Find the biaxial strain in the (001) plane that brings the density of YGa3 (Cu3Au type) to 6.77 g/cm³ within 0.01 g/cm³. Calculations use r2SCAN in VASP. Calculations can only be run at the following settings: -3, -2, -1 and 0 %.

The first run, at 0 %, gives 6.47 g/cm³. So far the result is too low, and stretching a crystal usually lowers its density. This points to −2 %, where we obtain 6.67 g/cm³. Linearly, the target would lie at about −3.0 %. The closest setting available is −3 %. It gives 6.77 g/cm³. The result agrees with the target of 6.77 g/cm³ within the tolerance, so no further runs are needed.